We want the lattice parameter a of SiO2 (P3_221) to be 4.638 Å, within 0.020 Å. The question is which pressure gives this. Calculations with PET-MAD-S 1.6 in UPET answer it. A calculation is possible at 0, 4, 8 and 16 GPa, but at no other setting.

At 0 GPa, the first calculation gives 4.924 Å.

We have a value that is too high. It is known that pressure usually shortens the lattice parameters. This points to 8 GPa as the next setting. That run gives 4.651 Å. This value is close enough to the target of 4.638 Å. The search stops here.